### A computational search of films that contain zinc for a specified band gap

Among 10 films that contain zinc, the aim is a band gap of 1.33 eV (tolerance 0.09 eV). Candidates are calculated one by one using PBEsol in GPAW 26.7.0.

For each candidate, the mean nearest-neighbour distance is known from earlier calculations and is listed below.

```json
[
  {"candidate": "BaZn2As2(101)", "crystal structure": "–", "film": "8 Å, As at the surface", "mean nearest-neighbour distance (Å)": 2.637},
  {"candidate": "Zn2HgSe3(100)", "crystal structure": "Imm2", "film": "8.2 Å", "mean nearest-neighbour distance (Å)": 2.432},
  {"candidate": "CaZn2Sb2(11-20)", "crystal structure": "P-3m1", "film": "6.6 Å", "mean nearest-neighbour distance (Å)": 2.734},
  {"candidate": "Ca3ZnAg2(001)", "crystal structure": "–", "film": "14 Å, Zn at the surface", "mean nearest-neighbour distance (Å)": 2.902},
  {"candidate": "MgZnTe2(11-20)", "crystal structure": "R3m", "film": "4.4 Å", "mean nearest-neighbour distance (Å)": 2.599},
  {"candidate": "ZnCd3Se2S2(010)", "crystal structure": "Cm", "film": "10.3 Å", "mean nearest-neighbour distance (Å)": 2.428},
  {"candidate": "Mg2ZnSnO4(110)", "crystal structure": "–", "film": "8 Å, Sn at the surface", "mean nearest-neighbour distance (Å)": 2.104},
  {"candidate": "ZrTiZn(001)", "crystal structure": "–", "film": "11 Å, Zr at the surface", "mean nearest-neighbour distance (Å)": 2.773},
  {"candidate": "MgZn2(001)", "crystal structure": "C2/c", "film": "7.2 Å", "mean nearest-neighbour distance (Å)": 2.728},
  {"candidate": "Zn2CdSeS2(100)", "crystal structure": "I-4m2", "film": "4.0 Å", "mean nearest-neighbour distance (Å)": 2.307}
]
```

For films that contain zinc, a smaller band gap has mostly been found together with a larger mean nearest-neighbour distance, and the selection relies on this.

The first candidate is ZnCd3Se2S2(010), with a band gap of 1.66 eV. This is too high, so a crystal with a larger mean nearest-neighbour distance follows: Zn2HgSe3(100), with 2.432 Å. It gives 1.31 eV. This is the crystal sought, and the search ends after two runs.